### The minimum direct gap across crystals with the wurtzite structure: a search for one value

Among 8 crystals with the wurtzite structure, we look for one with a minimum direct gap of 4.078 eV, within 0.100 eV. We calculate candidates one by one with rVV10 in VASP 6.6.1. Earlier calculations give the mean nearest-neighbour distance of each candidate:

| candidate | mean nearest-neighbour distance (Å) |
|---|---|
| BN | 1.57 |
| BP | 1.97 |
| AlN | 1.91 |
| GeSe | 2.63 |
| AlP | 2.39 |
| ZnS | 2.36 |
| GaP | 2.39 |
| InP | 2.59 |

The choice follows a trend seen in earlier results for crystals with the wurtzite structure. Those with a larger mean nearest-neighbour distance mostly have a smaller minimum direct gap. For InP, our first candidate, the minimum direct gap is 0.261 eV. The value is too low. Next comes AlN, whose mean nearest-neighbour distance of 1.91 Å is smaller, and it gives 4.028 eV. With this crystal the search is complete after two runs, since it is the one we are looking for.